Among 8 crystals that contain copper, we look for one with an effective electron mass of 0.296 mₑ ± 0.020 mₑ. Candidates are calculated one by one with GFN1-xTB in tblite 0.8.0.

Table: minimum direct gap for each candidate, from earlier calculations.

| candidate | structure | minimum direct gap (eV) |
|---|---|---|
| CuBr | rock salt | 1.9 |
| Cu3BrCl2 | Immm | 1.5 |
| CuI | zinc blende | 2.7 |
| CuAgCl2 | R3m | 1.7 |
| Cu5AgI6 | Pm | 2.6 |
| CuAgCl2 | P3m1 | 1.7 |
| CuCl | zinc blende | 1.8 |
| CuAg3Br2Cl2 | R-3m | 1.2 |

The choice uses a trend from earlier results for crystals that contain copper: where the minimum direct gap is larger, the effective electron mass is mostly smaller.

1. Starting with CuBr, the calculation gives 0.233 mₑ.
2. The value falls short of the target, so the choice moves to a smaller minimum direct gap. CuAgCl2 (R3m) (1.7 eV) gives 0.691 mₑ.
3. A linear estimate puts the target at a minimum direct gap of about 1.9 eV. CuCl, at 1.8 eV, is the nearest remaining candidate and gives 0.406 mₑ.

All three runs are done, and none gives the wanted crystal. By the search rule and the results, its minimum direct gap should be between 1.8 eV and 1.9 eV, but no untried candidate falls there. The closest result was 0.233 mₑ, for CuBr.